# Target minimum direct gap for WMo2S6 (P3m1): search over the strain along [11-20] under uniaxial stress

The aim is to find the strain along [11-20] under uniaxial stress at which WMo2S6 (P3m1) has a minimum direct gap of 1.513 eV, to within 0.009 eV. Calculations use PBE+D3(BJ) in VASP. The choice of setting is limited to -2, -1, 0, +1 and +2 %.

The search begins at -1 %, which gives 1.611 eV. Too high. A second run at -2 % is needed to see the trend. It gives 1.665 eV. From a straight line through the last two points, the target lies at about +0.8 %. The run at +1 % gives 1.518 eV. The target is met within the tolerance, and the search is complete.